# Search over biaxial strain in the (0001) plane for a prescribed density of SrCa2As2 (P-3m1)

The question is at which biaxial strain in the (0001) plane the density of SrCa2As2 (P-3m1) equals 3.483 g/cm³, to within 0.007 g/cm³. It is answered by r2SCAN calculations carried out in the unnamed code. Runs are available only at the following settings: -2.4, -1.2, 0, +1.2 and +2.4 %.

First run: setting -2.4 %, result 3.530 g/cm³. Because stretching a crystal usually lowers its density, and the value obtained so far is too high, the search moves to -1.2 %. This run gives 3.487 g/cm³. The result agrees with the target of 3.483 g/cm³ within the tolerance. The search is complete after two runs.